At what thickness of a film with (010) faces does the density of states near the Fermi level of TiNbB2 (Amm2) come to 0.98 states/eV per atom, within 0.02 states/eV per atom? To find out, calculations were run with LDA in SIESTA. All structures had first been relaxed using r2SCAN, and these calculations start from the relaxed geometries. Calculations are available only at the settings 4.9, 6.5, 8.2 and 9.8 Å.

The initial run is made at 6.5 Å and gives 0.79 states/eV per atom. A second point is needed, as the value is too low but one run cannot show which way to go. At 8.2 Å, the result is 0.74 states/eV per atom. Because the last step increased the distance to the target, the direction is reversed, and the run at 4.9 Å gives 0.99 states/eV per atom. The run at 4.9 Å gives 0.99 states/eV per atom, which is close enough to 0.98 states/eV per atom. The search ends after three runs.